The aim here is to find the pressure at which LuAlO3 (C2/m) attains a mean nearest-neighbour distance of 1.9485 Å, to within 0.0010 Å. The answer comes from calculations with PBE, run in VASP. Within this study, a crystal can be computed at 0, 2, 4 and 6 GPa only.

An initial run is made at 0 GPa, and it gives 1.9659 Å.

It is well established that pressure usually brings the atoms closer together. As the current result was too high, the setting 2 GPa was the sensible next choice, and it returned 1.9582 Å.

Drawing a straight line through the last two points places the target near 4.5 GPa. The run is made at 4 GPa, the nearest possible setting, and returns 1.9512 Å.

The step helped but fell short, so the setting is pushed on to 6 GPa, giving 1.9444 Å.

Between the neighbouring settings 4 GPa and 6 GPa, the results straddle 1.9485 Å, and neither is close enough to count as a success. Of the two, 4 GPa comes nearer, giving 1.9512 Å. A linear estimate places the target at roughly 4.8 GPa.